Selecting one of the crystals of space group P3m1 by its density

Which of 11 crystals of space group P3m1 has a density of 5.335 g/cm³, within 0.200 g/cm³? To answer this, I calculated the density of one candidate after another with PBE in VASP 6.6.1. Each candidate's mean atomic mass is known in advance, as shown in the table below.

| candidate | mean atomic mass (u) |
|---|---|
| Zn4O | 55.5 |
| Ga3PN2 | 44.7 |
| Li4Zr3O | 39.7 |
| InBiO2 | 88.9 |
| ScGaTeSe2 | 80.0 |
| Si3Cl2 | 31.0 |
| Ho4S | 138.4 |
| InSbSeS2 | 75.9 |
| AlB2P3 | 23.6 |
| SiB5 | 13.7 |
| Pb2H | 138.5 |

Earlier results for crystals of space group P3m1 show that those with a higher mean atomic mass mostly have a higher density. I used this to guide the choice of the next candidate.

1. Starting with Zn4O, I obtain 6.343 g/cm³.
2. The value is above the target. Moving to a lower mean atomic mass, I calculated Li4Zr3O, whose mean atomic mass is 39.7 u, and found 3.304 g/cm³.
3. Linearly, the last two results suggest a mean atomic mass of roughly 50.3 u. The nearest remaining candidate, Ga3PN2 (44.7 u), gives 5.097 g/cm³.

The closest value I obtained was 5.097 g/cm³, for Ga3PN2. Taken together with the rule used to guide the search, the results so far place the mean atomic mass of the wanted crystal between 44.7 u and 55.5 u. Because none of the remaining untried candidates lies in that window, the search ends here without a match.